The goal is a density of states near the Fermi level of 0.32 states/eV per atom, within 0.01 states/eV per atom. The candidates are 8 crystals of space group I4mm that contain germanium. We calculate them one after the other with r2SCAN, using GPAW.

For every candidate, the mean atomic mass is known in advance. Here it is.

```
candidate  mean atomic mass (u)
SrPtGe3                     100
WSiGe                        95
LaIrGe3                     110
LaRuGe3                      92
CdCu2GeO4                    47
SrPd2GeAs                    90
LaRhGe3                      92
LaFeGe3                      83
```

Earlier results for crystals of space group I4mm that contain germanium show a pattern. Those with a higher mean atomic mass mostly have a lower density of states near the Fermi level. This guides our choice.

1. First we calculate LaRuGe3. Its density of states near the Fermi level is 0.37 states/eV per atom.
2. The result is too high. Next comes a crystal with a higher mean atomic mass. We take SrPtGe3 (100 u) and get 0.32 states/eV per atom.

The search ends here, after two runs. This is the crystal we looked for.